## Setting the strain normal to the plane of Mg2SiSnN4 (I-4) by way of the biaxial strain in the (001) plane

The target for Mg2SiSnN4 (I-4) is a strain normal to the plane of 1.26 %, within 0.30 %. The setting to find is the biaxial strain in the (001) plane, and PBEsol calculations in VASP 6.6.1 are used for it. The choice is limited to -2, -1, +1 and +2 %. Settings in between can't be run.

The search begins at -2 %, with a result of 2.70 %.

So far the result is too high. We know that a crystal that is stretched in a plane usually gets thinner across it. That points to -1 %, which gives 1.38 %.

This meets the target, and we stop.